Which pressure gives Cs2TiCl6 (Fm-3m) a minimum direct gap of 2.236 eV? We accept any result within 0.005 eV. To find out, we run PW91 calculations in ABINIT. All structures had been relaxed in advance. That relaxation used r2SCAN, a different method. Keep in mind that only a few settings are available. They are 0, 2, 4 and 6 GPa.

At 0 GPa, the first calculation yields 2.280 eV. The first run sat at one end of the range of settings, and its result came out too high. That leaves settings on one side only. The next run, at 2 GPa, gives 2.234 eV. The result is close enough to the target of 2.236 eV. We can stop the search now. One last step is an interpolation between the runs. By that estimate, exactly 2.236 eV lies at about 1.91 GPa.